To find which of 8 crystals of space group Pmm2 has a minimum direct gap of 2.1 eV within 0.1 eV, candidates are calculated one at a time with HSE06@PBE in GPAW. The crystal structures had been relaxed with PBEsol before these calculations. The mean atomic mass of each candidate is already known and is listed below:

```
candidate  mean atomic mass (u)
ZnHgPI                      106
Ta2O5                        63
SrZr2PbO6                    57
Ba2LaNbO6                    60
AlTlAsP                      84
MgZn3O4                      36
CaHgAsI                     111
BC2N                         12
```

For crystals of space group Pmm2, earlier results suggest that the minimum direct gap is mostly smaller where the mean atomic mass is higher. The choice of candidates follows this trend.

Starting with BC2N, the minimum direct gap comes out at 3.1 eV.

To bring the value down, a crystal with a higher mean atomic mass is chosen: MgZn3O4, at 36 u. It gives 3.0 eV.

Too high, so SrZr2PbO6 is tried next, with a higher mean atomic mass of 57 u. Its result is 5.0 eV.

The result for SrZr2PbO6 moved away from the target, against the rule of thumb, so the mean atomic mass is not all that counts. The search continues. Since the value is too high, the search turns to a higher mean atomic mass, choosing CaHgAsI (111 u). It gives 2.1 eV.

With this result the target is met, and the search among the crystals is complete.